Selecting a crystal with a prescribed elastic constant C33 from crystals that contain oxygen

The task is to identify which of 12 crystals that contain oxygen reaches an elastic constant C33 of 89 GPa within 10 GPa. Calculations with PBEsol in the unnamed code treat one candidate at a time.

Earlier calculations give the formation energy of each candidate, listed in the following table.

```
candidate    structure  formation energy (eV/atom)
KLaMoO4         P4/nmm                      −2.425
CaIr2O6          P-31m                      −1.313
CdCu3SiSnO8        R3m                      −1.202
CdO           wurtzite                      −1.016
Ca2Ti2O5        P4/mmm                      −2.982
Sr2SiO4         I4/mmm                      −2.943
LaCrSbO         P4/nmm                      −1.557
Ba2AgSbO6         I4/m                      −1.781
Cs2TaNbO6       P4/mmm                      −2.429
LiAlO2        P4_12_12                      −2.755
Ti2GeSnO6       P4/mmm                      −2.174
AlInCdO4           R3m                      −1.929
```

For crystals that contain oxygen, earlier results indicate that the formation energy and the elastic constant C33 mostly move in opposite directions: a higher formation energy tends to accompany a smaller value of elastic constant C33. The choice of candidates follows this.

First, Sr2SiO4 is calculated, giving an elastic constant C33 of 251 GPa. The result lies above the target. The search therefore moves to Ba2AgSbO6, whose formation energy is higher at −1.781 eV/atom, and obtains 121 GPa. A straight line through the previous two results reaches the target at a formation energy of about −1.495 eV/atom. Calculating LaCrSbO, the closest remaining candidate at −1.557 eV/atom, gives 87 GPa. This is the crystal that was looked for, and the search ends.